**Searching sulfur interstitials for a target defect formation energy**

Which of 10 sulfur interstitials has a defect formation energy of 1.196 eV, within 0.050 eV? The defect formation energy is calculated for one candidate at a time. The calculations use PET-MAD-S 1.6+D3(BJ) in UPET.

We start from known values. Earlier calculations give the maximum shift of a host atom of all candidates, listed here.

```
candidate,crystal structure,defect,max. shift of a host atom (Å)
GaS,R-3m,"S interstitial, cell of 29 atoms",1.207
ZnS,R3m,"S interstitial, cell of 31 atoms",1.276
Ga8Te2Se5S,Pm,"S interstitial, cell of 33 atoms",1.151
W2Se3S,P3m1,"S interstitial, cell of 25 atoms",1.329
Sn2SeS3,P3m1,"S interstitial, cell of 37 atoms",1.110
Sb6Te4Se4S,Cm,"S interstitial, cell of 31 atoms",0.840
Sb4Se3S3,Pm,"S interstitial, cell of 41 atoms",0.926
Cd4Hg2Se5S,Cm,"S interstitial, cell of 37 atoms",1.254
ZnCdSeS,P3m1,"S interstitial, cell of 37 atoms",1.073
Zn4TeSe2S,P3m1,"S interstitial, cell of 33 atoms",1.048
```

Among sulfur interstitials, a larger maximum shift of a host atom mostly goes with a higher defect formation energy. Earlier results show this. We use it to pick the next candidate. The search begins with the S interstitial in Ga8Te2Se5S. The defect formation energy is 1.269 eV. Too high. The next candidate needs a smaller maximum shift of a host atom. That is the S interstitial in Sn2SeS3, at 1.110 Å. Its result is 1.216 eV. The value lies within the tolerance. The crystal we wanted has been found.